At which pressure does the mean nearest-neighbour distance of BaCaHf2O6 (I-42m) come to 2.1692 Å, to within 0.0009 Å? This question is addressed through r2SCAN+D3(BJ)-ATM calculations carried out in the unnamed plane-wave code. Calculations can be carried out only at the following settings: 0, 1.5, 3 and 4.5 GPa.

The initial run was made at 0 GPa and produced 2.1862 Å.

It is established that pressure usually brings the atoms closer together. Given that the value so far is too high, the next setting to examine is 3 GPa, and its result is 2.1745 Å.

On a straight-line estimate through the last two results, the target lies at about 4.4 GPa. The next run was therefore made at 4.5 GPa, the nearest possible setting, and gave 2.1690 Å.

The result is within the tolerance, so no further runs are required.